Calculations with MEAM in LAMMPS 22 Jul 2025 were used to determine at which thickness of a film with (001) faces the surface energy of Mo (bcc) came to 3.062 J/m², within 0.006 J/m². The calculations were restricted to the settings 4.7, 6.3, 7.8 and 9.4 Å, and no other values were accessible.

At 6.3 Å, the first run gave 2.947 J/m². Too low a value had been obtained, and with only one run the direction was unclear. At 7.8 Å, the second run gave 2.943 J/m². That step moved away from the target, and a run on the other side, at 4.7 Å, gave 3.060 J/m². Since this fell within the tolerance, the search stopped after three runs.